### Tuning the mean nearest-neighbour distance of Fe4Co3Rh (P4/mmm) by biaxial strain in the (001) plane

The question is which biaxial strain in the (001) plane gives Fe4Co3Rh (P4/mmm) a mean nearest-neighbour distance of 2.489 Å, allowing 0.001 Å. It is settled by MACE-MPA-0 calculations in MACE 0.3.16. Runs exist for -3.6, -2.4, -1.2 and 0 % only.

At 0 %, the starting point, the result is 2.498 Å. So far the result is too high, and stretching a crystal usually moves its atoms apart. The search therefore moves to -2.4 %, which gives 2.483 Å.

Drawing a straight line through the two latest results puts the target near -1.4 %. At -1.2 %, the nearest setting, the result is 2.489 Å. With that, the result lies within the tolerance, and the search stops after three runs.